Selecting one of the crystals that contain hafnium by its formation energy

Out of 12 crystals that contain hafnium we seek one whose formation energy is -1.77 eV/atom to within 0.10 eV/atom, computing the formation energy for one candidate at a time with r2SCAN in VASP 6.6.1.

As a guide, the mean atomic mass of each candidate, already known, is listed in the following table.

```
candidate	mean atomic mass (u)
Hf4CN3 (Pm-3m)	96.0
Hf2Ta3C5 (C2/m)	96.0
Hf2TiO6 (P-3m1)	55.6
Zr3HfO8 (C222)	48.3
SrHfFe2O6 (R32)	47.4
ZrHfSi3 (Cc)	70.8
Hf3Ti3C4 (P3m1)	72.7
HfWO4 (Cmmm)	71.1
HfNb3O8 (C2/m)	48.8
ZrHfSi2O8 (P2)	37.8
Zr4HfN5 (R-3m)	61.3
Hf2TiTaNbC5 (Imm2)	73.9
```

The choice of candidates is guided by a trend seen in earlier results for crystals that contain hafnium: where the mean atomic mass is higher, the formation energy is mostly higher as well. The first candidate is SrHfFe2O6, with a formation energy of -2.44 eV/atom. Because the last result falls short of the target, Hf2TiO6 is taken next for its higher mean atomic mass of 55.6 u. Its result is -3.58 eV/atom. Hf2TiO6 takes the value further from the target, not closer, which shows that the mean atomic mass is only part of the picture. The search carries on. Because the last result falls short of the target, Hf4CN3 is taken next for its higher mean atomic mass of 96.0 u. Its result is -1.83 eV/atom. With this the search is complete. This crystal meets the target of -1.77 eV/atom within the tolerance.